We are given 14 crystals of space group I-4m2 and need one with a maximum zone-centre phonon frequency without LO shift of 475.75 cm⁻¹, to within 20.00 cm⁻¹. Candidates are calculated one by one using PBE in GPAW. For each candidate, the bulk modulus from earlier calculations is listed here.

| candidate | bulk modulus (GPa) |
|---|---|
| Al2InSbAs2 | 54 |
| Al2GaSb2As | 54 |
| HfSi2SnO8 | 198 |
| Al3SbAs2 | 60 |
| ScTaO4 | 168 |
| MgHg2Te3 | 34 |
| Hg3Te2S | 38 |
| AlGa2Sb3 | 47 |
| Si3GeC2 | 147 |
| In3AsP2 | 57 |
| In2TlP3 | 56 |
| AlGa2SbAs2 | 58 |
| Zn2CdSe2S | 56 |
| Al2InAs2N | 80 |

Earlier results for crystals of space group I-4m2 show that those with a higher bulk modulus mostly have a higher maximum zone-centre phonon frequency without LO shift. This guides the choice of the next candidate.

A first calculation on AlGa2Sb3 returns 317.34 cm⁻¹.

Too low, then. Next is Al3SbAs2, whose bulk modulus of 60 GPa is higher, and it yields 358.78 cm⁻¹.

From a linear estimate, the target corresponds to a bulk modulus near 97 GPa. The closest remaining crystal is Al2InAs2N, at 80 GPa, and its result is 428.79 cm⁻¹.

As the value falls short of the target, the next candidate should have a higher bulk modulus. This is Si3GeC2, at 147 GPa, which gives 717.09 cm⁻¹.

Taken together, the results so far and the rule that guided the search place the wanted crystal at a bulk modulus between 80 GPa and 147 GPa. None of the untried candidates falls in that interval, so the search ends here without a match. The closest result was that of Al2InAs2N, at 428.79 cm⁻¹.